Which of 9 crystals of space group P-3m1 has a density of states near the Fermi level of 0.280 states/eV per atom, within 0.020 states/eV per atom? The density of states near the Fermi level is calculated with LDA in GPAW with local orbitals, one candidate at a time. Geometries come from a prior relaxation with rev-vdW-DF2. The mean atomic mass of each candidate is already known:

\begin{tabular}{lr}
\hline
candidate & mean atomic mass (u) \\
\hline
Au2Ge2Te5 & 130.80 \\
Ga2Ge2Te5 & 102.52 \\
B2PN & 16.65 \\
VSn2S6 & 53.41 \\
B2SbN & 39.35 \\
MoSnS4 & 57.15 \\
PdReTe4 & 133.84 \\
MoSnTe4 & 120.84 \\
V2Ge2Te5 & 98.35 \\
\hline
\end{tabular}

In earlier results for crystals of space group P-3m1, the density of states near the Fermi level is mostly higher where the mean atomic mass is higher. Candidates are chosen accordingly. The search starts with VSn2S6, whose density of states near the Fermi level comes out as 0.334 states/eV per atom. Since the value is too high, the search moves to a lower mean atomic mass: B2SbN (39.35 u), giving 0.296 states/eV per atom. The value falls inside the tolerance, so the search stops with this crystal.